**The volume per atom of crystals of three elements and the search for a target value**

The aim is to find which of 13 crystals of three elements has a volume per atom of 18.4 Å³, within 0.5 Å³. The volume per atom is calculated for one candidate at a time, with PET-OMAD-S+D3(BJ) in UPET. Each candidate's mean atomic mass is already available. The values are given below.

```
candidate         mean atomic mass (u)
Hf2Si3C5 (P3m1)                   50.1
Al2InAs3 (I-4m2)                  65.6
MgZn5Se6 (Pmm2)                   68.8
TaNbO5 (I4mm)                     50.6
AlB5As6 (P-6m2)                   44.2
H2SO3 (P1)                        13.7
Ge3SnO8 (C2/m)                    38.7
GeSn5N8 (Pm)                      55.6
NaSnP (P6_3mc)                    57.6
SrTiO3 (P4/mbm)                   36.7
ZrRuN2 (R-3m)                     55.1
HfSiO4 (I4_1/a)                   45.1
ScGaN2 (Pmn2_1)                   35.7
```

For crystals of three elements, earlier results link mean atomic mass and volume per atom. Those with a higher mean atomic mass mostly have a larger volume per atom. This relation guides the choice.

1. The search starts with ScGaN2, which gives 12.3 Å³.
2. Being below the target, this calls for a candidate with a higher mean atomic mass. TaNbO5, at 50.6 u, gives 18.7 Å³.

The result meets the target of 18.4 Å³ within the tolerance. This crystal is the one sought, and the search ends after two runs.